One at a time, 12 crystals that contain oxygen are calculated with PBEsol in VASP until one reaches an elastic constant C44 of 63.4 GPa, within 5.0 GPa. For each candidate, the formation energy from earlier calculations is as follows:

| candidate | structure | formation energy (eV/atom) |
|---|---|---|
| Y2ScAlO6 | R3 | −3.45 |
| LiTiO2 | P4/mmm | −2.74 |
| CdCO3 | R-3c | −1.42 |
| MgAl2O4 | spinel | −3.10 |
| Yb3SnO | Pm-3m | −1.94 |
| MgIr2O4 | spinel | −1.06 |
| ZrHfGe2O8 | P-4m2 | −2.58 |
| Ba3ZrSn2O9 | P-3m1 | −2.69 |
| TiSnPb2O6 | Fm-3m | −1.94 |
| Cu3AuO2 | R-3m | −0.29 |
| ZnSnBi2O6 | R3 | −1.45 |
| ScIn2Cu3O6 | P-3m1 | −1.60 |

Among crystals that contain oxygen, earlier results link a higher formation energy to a lower elastic constant C44 in most cases. The search uses this.

Candidate one is CdCO3, at 34.9 GPa. Since the result lies below the target, Yb3SnO comes next, with a lower formation energy of −1.94 eV/atom. Its value is 60.6 GPa. This is the crystal the search was looking for.